Target: a density of 7.5 g/cm³, within 0.2 g/cm³, among 12 crystals that contain silicon. Calculations run one candidate at a time, with PBE in CP2K 2026.2. For guidance, the known mean atomic mass of all candidates:

| candidate | mean atomic mass (u) |
|---|---|
| HfSi2C3 (P3m1) | 45.12 |
| SiGeN2O (Cm) | 28.95 |
| TiNbSi2 (Pmmm) | 49.24 |
| Lu2Si2O7 (C2/m) | 47.10 |
| Ti2TaVSi4Ge4 (C222) | 60.87 |
| TiTaSiGe (Pm) | 82.38 |
| TaWMo2Si4Ge4 (Imm2) | 79.96 |
| LaNiSi (I4_1md) | 75.23 |
| Pd2SiGe (P4/mmm) | 78.39 |
| CoPd3Si3Ge (Pm) | 66.88 |
| CdAuSi8 (Cmmm) | 53.41 |
| HfPdSi (Pnma) | 104.33 |

Earlier results for crystals that contain silicon show that those with a higher mean atomic mass mostly have a higher density. This guides the choice.

First candidate: TaWMo2Si4Ge4, with a density of 8.9 g/cm³.

The value lies above the target. A lower mean atomic mass is called for, and CoPd3Si3Ge, at 66.88 u, gives 7.6 g/cm³.

The search ends here, with this crystal as the answer.